### Screening crystals of space group P4/mmm by bulk modulus

Among 10 crystals of space group P4/mmm, which one reaches a bulk modulus of 159.22 GPa, within 7.00 GPa? Calculations with MACE-MPA-0+D3(BJ) in MACE go through them one at a time.

Earlier calculations already give the formation energy of each candidate:

```
candidate	formation energy (eV/atom)
CeHfO4	-3.66
KLaSn2O6	-2.39
SrCaHf2O6	-3.55
K2PtI4	-1.14
CsPbBr2Cl	-1.61
Ba2ZrSnO6	-2.97
Ca2TiSnO6	-2.82
BaTiSO2	-2.60
BaHfAl2O6	-3.08
Na2TaNbO6	-2.71
```

Earlier results for crystals of space group P4/mmm show that those with a higher formation energy mostly have a lower bulk modulus, which helps guide the choice. The first candidate is SrCaHf2O6, with a bulk modulus of 173.18 GPa. That is too high, so a crystal with a higher formation energy is next: BaHfAl2O6, whose formation energy is −3.08 eV/atom. It gives 186.45 GPa. The result for BaHfAl2O6 moved away from the target, against the rule of thumb, so formation energy is not all that counts. The search goes on. Since the result lies above the target, I pick Ca2TiSnO6, whose formation energy is higher at −2.82 eV/atom. It gives 177.64 GPa. A straight line through the last two results puts the target at a formation energy of about −2.28 eV/atom. Of the crystals left, KLaSn2O6 comes nearest, at −2.39 eV/atom, and gives 158.28 GPa. This crystal fits the target, and the search ends here.